## Selecting from films that contain indium by ionisation energy

Question: which of 13 films that contain indium has an ionisation energy of 4.366 eV, within 0.040 eV? The ionisation energy is calculated one candidate at a time with PBE in GPAW 26.7.0. All geometries come from a prior relaxation with PBEsol.

The candidates and their band gaps, as found in earlier calculations, are as follows.

| candidate | crystal structure | film | band gap (eV) |
|---|---|---|---|
| In2AsP(11-20) | P3m1 | 8.4 Å | 1.3 |
| Ga2InSb3(100) | Imm2 | 8.8 Å | 0.7 |
| In3Sb2P(010) | Imm2 | 13.4 Å | 0.4 |
| Al2GaInP4(11-20) | P3m1 | 9.8 Å | 1.6 |
| Al2InAsP2(11-20) | P3m1 | 8.0 Å | 1.2 |
| ScAlIn2N4(010) | – | 9 Å, Al at the surface | 0.8 |
| In3AsPN(100) | Imm2 | 4.0 Å | 0.5 |
| AlGaInP3(010) | Cm | 7.9 Å | 1.4 |
| Al4Ga3In2N9(010) | – | 14 Å, In at the surface | 0.3 |
| AlGa4InAs2P4(010) | Cm | 11.9 Å | 0.9 |
| AlGaInAs3(11-20) | P3m1 | 4.1 Å | 1.7 |
| Ga2InAs3(110) | Cmc2_1 | 12.0 Å | 1.0 |
| AlGa2In3P6(100) | C2 | 12.0 Å | 1.3 |

Among films that contain indium, a larger band gap has mostly gone with a higher ionisation energy in earlier results. The search uses this to pick candidates.

Starting with AlGaInAs3(11-20): 5.197 eV. Too high. Ga2InSb3(100), whose band gap is 0.7 eV, is smaller in band gap and gives 4.381 eV. This crystal meets the target within the tolerance. The search stops here.